The question here is at which pressure the band gap of BP (zinc blende) reaches 1.081 eV, within 0.007 eV, and calculations with PBEsol in ABINIT 10.8.3 are used to answer it. The search is confined to the settings 0, 5, 10 and 20 GPa, since these are the only ones at which a run can be made.

Starting at 0 GPa, one obtains 1.119 eV. The search began at an end of the available settings, where the result proved too high. With every remaining option on the opposite side, the natural next step was 5 GPa, and it produced 1.078 eV. The result falls within the tolerance of the target, and the search is complete after two runs.